Goal: among 13 films that contain cadmium, one with an electron affinity of 4.467 eV, within 0.070 eV. The electron affinity is calculated per candidate with PBEsol in VASP 6.6.1. The following table gives the mean nearest-neighbour distance of the candidates, taken from earlier calculations.

| candidate | crystal structure | film | mean nearest-neighbour distance (Å) |
|---|---|---|---|
| CdCu2GeSe4(100) | I-42m | 8.6 Å | 2.3455 |
| Cd2SnPb2S5(11-20) | R3m | 4.0 Å | 2.5617 |
| Mg3ZnCd2O6(100) | – | 13 Å, Cd at the surface | 2.1016 |
| ZnCdTe2(11-20) | R3m | 4.4 Å | 2.6119 |
| CdHgSeS(11-20) | – | 8 Å, Se at the surface | 2.5283 |
| CdSeO4(100) | Pmn2_1 | 9.9 Å | 1.7602 |
| ZnCd4Te5(11-20) | R3m | 4.5 Å | 2.6905 |
| CdSnP2(110) | I-42d | 4.2 Å | 2.4541 |
| Zn3Cd2Te2S3(11-20) | R3m | 8.2 Å | 2.3911 |
| Cd2HgSeS2(11-20) | P3m1 | 8.4 Å | 2.5035 |
| Cd3TeSeS(100) | Imm2 | 6.5 Å | 2.5800 |
| ZnCdO2(11-20) | P3m1 | 10.1 Å | 1.9869 |
| MgCd3Te2S2(11-20) | R3m | 10.8 Å | 2.5740 |

Earlier results for films that contain cadmium suggest a rule. Those with a larger mean nearest-neighbour distance mostly show a smaller electron affinity, and this steers the choice. The first candidate is MgCd3Te2S2(11-20). Its electron affinity comes out as 4.154 eV. Since the value is below the target, the next choice is Cd2HgSeS2(11-20), whose mean nearest-neighbour distance is smaller at 2.5035 Å. The result is 4.547 eV. The last two results, joined by a straight line, point to a mean nearest-neighbour distance near 2.5179 Å. Running CdHgSeS(11-20), whose mean nearest-neighbour distance of 2.5283 Å is the nearest among those left, gives 4.419 eV. This crystal is the one that was looked for, and the search ends.